Finding the thickness of a film with (111) faces that gives Li2S (antifluorite) a set mean nearest-neighbour distance

GPAW calculations with PBE guide the search. The target is a mean nearest-neighbour distance of 2.4626 Å for Li2S (antifluorite), within 0.0010 Å. We vary the thickness of a film with (111) faces. The runs exist for 6.6, 9.9, 13.2 and 16.5 Å, and for no other settings.

We start at 13.2 Å. The result is 2.4579 Å. We fall short of the target. A second run at 6.6 Å shows the direction. It gives 2.4432 Å.

The step makes things worse. We reverse and try 16.5 Å. This gives 2.4622 Å. That is close enough to 2.4626 Å, and we stop here after three runs.